The task is to find the pressure that brings the mean nearest-neighbour distance of WSeS (P-6m2) to 2.4502 Å, within 0.0007 Å. Each run is a calculation with GFN1-xTB in tblite. The allowed settings are 0, 1.5, 3 and 4.5 GPa, and no others.

A first calculation at 0 GPa yields 2.4600 Å. Physics helps here: pressure usually brings the atoms closer together. The current value is too high. So we move to 1.5 GPa. Its result is 2.4548 Å. A linear estimate from the last two runs gives about 2.8 GPa. The nearest setting we can use is 3 GPa. There the value is 2.4499 Å. The result agrees with the target 2.4502 Å within the tolerance. We stop after three runs.